Minimum direct gap as a selection criterion for crystals that contain nitrogen

From a set of 10 crystals that contain nitrogen, a crystal with a minimum direct gap of 0.876 eV, allowing a deviation of 0.090 eV, is to be found. Each candidate is calculated individually in PySCF 2.15.1 at the PBEsol level. The geometries are those obtained from an earlier relaxation with PBE.

The mean atomic mass of each candidate is already known and is listed in the following table.

```
candidate         mean atomic mass (u)
Si3N4 (Fd-3m)                       20
InAlN2 (P-6m2)                      42
BN (wurtzite)                       12
ScN (P6_3/mmc)                      29
ScInN2 (P3m1)                       47
Zr3Si3N8 (P-6)                      34
ScAlN2 (P3m1)                       25
AlInB2N4 (P-4m2)                    27
NaNO3 (R32)                         17
Y2GaN3 (P3m1)                       48
```

The choice of candidates is guided by earlier results for crystals that contain nitrogen, in which a higher mean atomic mass mostly goes with a smaller minimum direct gap.

A first calculation is made for BN, yielding 8.149 eV.

This result is above the target, so a crystal with a higher mean atomic mass is taken next: Y2GaN3, whose mean atomic mass is 48 u. It gives 0.871 eV.

This crystal is therefore accepted as the one looked for, and the search is concluded.